### Target ionisation energy for ZnHgBr4 (single layer): search over biaxial strain in its plane

For ZnHgBr4 (single layer), the biaxial strain in its plane is varied until the ionisation energy comes to 6.837 eV within 0.010 eV. Runs use VASP 6.6.1 with PBE+D4. The available settings are 0, +1.2, +2.4 and +3.6 %. Runs at other settings are not possible.

At 0 %, the first calculation gives 6.775 eV. Result of the first run, at the edge of the range: too low. The search therefore moves to the only side left and runs +1.2 %, obtaining 6.843 eV. The tolerance is met, which completes the search after two runs. Interpolated setting for exactly 6.837 eV: about +1.09 %.